## Finding the pressure that gives Y2PTe2S (P-3m1) the right lattice parameter c

The aim here is to find the pressure at which the lattice parameter c of Y2PTe2S (P-3m1) reaches 10.9334 Å, within 0.0100 Å. Calculations with PET-OMat-S in UPET provide the answer. Runs are available at 0, 2, 4 and 8 GPa and at no other settings.

The first run, at 0 GPa, gives 11.0710 Å.
It is known that pressure usually shortens the lattice parameters. Since the value found so far is too high, the search shifts accordingly to 4 GPa, where the result is 10.9355 Å.
That is within the tolerance, so the search ends there, after two runs.